# Selection among crystals that contain tin by volume per atom

Among 11 crystals that contain tin, one with a volume per atom of 31.40 Å³ is sought. The tolerance is 0.60 Å³. Calculations run one by one with SevenNet 0.13.0 and SevenNet-l3i5. Already known for all candidates is the mean atomic mass. It appears in the table.

\begin{tabular}{lrr}
\hline
candidate & structure & mean atomic mass (u) \\
\hline
Sn2SeS & R-3m & 87 \\
SnS2O6 & Pa-3 & 31 \\
Ti2SnPb3O9 & P4/mmm & 65 \\
Ca2Hf4ZnSnO12 & Immm & 59 \\
HfGeSn2O8 & Pm & 51 \\
Al4CuSnO8 & C2/m & 30 \\
Ge3Sn & Pmn2\_1 & 84 \\
Si7Ge4SnC4 & P3m1 & 41 \\
Cu9Ag3Sn4 & Pm & 86 \\
Sn9C & I-4 & 108 \\
HfSnO4 & P-4m2 & 60 \\
\hline
\end{tabular}

Earlier results for crystals that contain tin show a trend. Those with a higher mean atomic mass mostly have a larger volume per atom. This guides the choice of candidate.

For Ti2SnPb3O9, the first candidate, the volume per atom is 13.04 Å³.

The result falls short. Next comes Sn9C, with a higher mean atomic mass of 108 u. The calculation gives 31.17 Å³.

The crystal matches the target within the tolerance. No further candidates are needed.